We sought the biaxial strain in the (100) plane at which the minimum optical phonon frequency of ZnAgPt2 (Pmmm) reaches 72.7 cm⁻¹, within 0.7 cm⁻¹, using PBEsol calculations in the unnamed plane-wave code. Runs can be carried out only at -2, -1, 0, +1 and +2 %, with no intermediate settings.

We began at 0 %, which yields 76.1 cm⁻¹. Being too high, this value called for a second run to establish the direction, and at +1 % we find 72.6 cm⁻¹. The value is within the tolerance, which ends the search. Interpolated between the runs, the setting giving precisely 72.7 cm⁻¹ lies at about +0.97 %.